Among 12 crystals that contain cadmium, one is sought whose Young's modulus equals 56.47 GPa to within 2.00 GPa. Calculations with PBE in Quantum ESPRESSO are made for a single candidate at a time.

The candidates and their formation energy, as obtained in earlier calculations, are tabulated below.

| candidate | structure | formation energy (eV/atom) |
|---|---|---|
| AlInCdTe4 | I-4 | −0.4247 |
| Mg3Zn2CdSe6 | P3m1 | −0.9462 |
| Cd5Te2S3 | I-4m2 | −0.5376 |
| CdPb3F8 | Pm-3m | −2.3212 |
| ZrCdO3 | R32 | −2.4059 |
| CdTe | zinc blende | −0.4512 |
| In2Cd | antifluorite | 0.0487 |
| MgCd2Te2S | Imm2 | −0.6798 |
| Cd2SeS | P4/mmm | −0.4766 |
| Al2CdTe4 | spinel | −0.3884 |
| ZnCd2TeSe2 | P3m1 | −0.5713 |
| BeCdSeS | P3m1 | −0.5787 |

Among crystals that contain cadmium, a higher formation energy has mostly gone with a lower Young's modulus in earlier results. This trend is used to choose which candidate to try. CdTe is taken first, and its Young's modulus is 35.59 GPa. Since the result is below the target, MgCd2Te2S is chosen next for its lower formation energy of −0.6798 eV/atom. Its result is 38.25 GPa. Linear estimate from the last two results: formation energy about −2.2456 eV/atom. Closest remaining candidate: CdPb3F8, at −2.3212 eV/atom. Result: 58.81 GPa. The result lies above the target. The next choice, Mg3Zn2CdSe6, has a higher formation energy of −0.9462 eV/atom and gives 48.11 GPa. No crystal meeting the requirement was identified. The results gathered so far, together with the selection rule, indicate a formation energy in the range −2.3212 eV/atom to −0.9462 eV/atom. There is no untried candidate in that range. Of the crystals examined, CdPb3F8 came nearest, at 58.81 GPa.